At what biaxial strain in the (001) plane does the mean nearest-neighbour distance of Ti6CN5 (P2/m) reach 2.0907 Å, to within 0.0009 Å? In this example we answer that question with GFN1-xTB calculations in tblite. We are limited to a fixed set of settings here, namely 0, +0.8, +1.6 and +2.4 %, so no other values can be chosen.

A first run at 0 % returns 2.0846 Å. So far the value is too low. Since stretching a crystal usually moves its atoms apart, the next setting to try is +1.6 %, which gives 2.0966 Å. A straight line through the last two runs reaches the target at about +0.81 %. The nearest setting available is +0.8 %, which gives 2.0905 Å. This is near enough to 2.0907 Å, so we stop after three runs.